Which of the 8 crystals that contain iron reaches a transverse speed of sound of 2.679 km/s, within 0.030 km/s? To answer this, PET-OMat-S calculations in UPET are run for one candidate at a time. Each candidate's mean nearest-neighbour distance, known from earlier calculations, appears in the following table.

| candidate | mean nearest-neighbour distance (Å) |
|---|---|
| FeNi2Ir (P-3m1) | 2.5306 |
| Fe2RuSn3 (Imma) | 2.6386 |
| Fe5Co3NiPt (Amm2) | 2.5003 |
| FeNiPt2 (Pmmm) | 2.6360 |
| MnGa2Fe (P4/mmm) | 2.6247 |
| AlFeNi2 (P4/mmm) | 2.4961 |
| Fe2Ni2Mo (C2/m) | 2.4300 |
| FeCo2NiB4 (Amm2) | 1.9555 |

Earlier results for crystals that contain iron show that those with a larger mean nearest-neighbour distance mostly have a lower transverse speed of sound, and this guides the choice. Starting with Fe2RuSn3, the calculation gives 2.473 km/s. The value lies below the target, so the search turns to a smaller mean nearest-neighbour distance and takes FeNi2Ir, at 2.5306 Å. This gives 2.684 km/s. That value lies close enough to 2.679 km/s, and this crystal ends the search after two runs.